### Finding the biaxial strain in the (100) plane that gives Al3Ga3Sb4As2 (Cm) the wanted minimum direct gap

Goal: find the biaxial strain in the (100) plane at which Al3Ga3Sb4As2 (Cm) has a minimum direct gap of 0.727 eV, give or take 0.010 eV. Method: r2SCAN in GPAW. The settings we could run are -2.4, -1.6, -0.8 and 0 %. Nothing in between was computed.

First run at 0 %: 0.786 eV. First run: an extreme setting, and the value is too high. There is nothing further out in that direction, so the search moves the other way. −0.8 % gives 0.722 eV.

That is within the tolerance, so the search stops here. Interpolated, the setting for exactly 0.727 eV is about −0.738 %.